## Crystals of space group Pmn2_1 that contain oxygen: search for a crystal with the required volume per atom

Calculations with PBE in CP2K 2026.2 were run one candidate at a time to find which of 12 crystals of space group Pmn2_1 that contain oxygen gives a volume per atom of 13.20 Å³ within 0.50 Å³. The candidates and their known mean atomic mass were as follows.

\begin{tabular}{lr}
\hline
candidate & mean atomic mass (u) \\
\hline
LuTaO4 & 70 \\
ScTaO4 & 48 \\
ZrGeO4 & 38 \\
LaNbO4 & 49 \\
AlHO2 & 15 \\
SnSiO4 & 35 \\
SiGeO4 & 27 \\
HfGeO4 & 53 \\
YTaO4 & 56 \\
TiGeO4 & 31 \\
ScNbO4 & 34 \\
TiSiO4 & 23 \\
\hline
\end{tabular}

The candidates were ordered using a trend found in earlier results for crystals of space group Pmn2_1 that contain oxygen: those with a higher mean atomic mass mostly had a larger volume per atom. The first candidate was LuTaO4, with a volume per atom of 21.34 Å³. With the result too high, the search moved to a lower mean atomic mass: ScTaO4 (48 u), which gave 19.64 Å³. Too high. The next candidate, TiGeO4, had a lower mean atomic mass (31 u) and gave 10.29 Å³. A straight line through the last two results put the target at a mean atomic mass of about 36 u. Of the remaining candidates, SnSiO4 came nearest (35 u) and gave 10.32 Å³. The value was below the target. ZrGeO4 followed, with a higher mean atomic mass of 38 u, and yielded 11.49 Å³. The search was closed after five runs with no crystal found. The guiding rule and the results placed the required mean atomic mass between 38 u and 48 u. No remaining candidate had a mean atomic mass in that interval. The nearest value recorded was 11.49 Å³, for ZrGeO4.